Goal: find the share of Br replaced by Cl at which the lattice parameter a of AgBr (rock salt) reaches 5.6498 Å, within 0.0100 Å. Calculations with GFN1-xTB in tblite. Runs are possible only at 0, 25, 50, 75 and 100 %.

Run 1: 25 %, result 5.7984 Å. Result too high, direction unknown. At 50 %: 5.7302 Å. A straight line through the last two runs reaches the target near 79 %. Nearest available setting 75 % gives 5.6565 Å. This result is close enough to 5.6498 Å, and the search ends.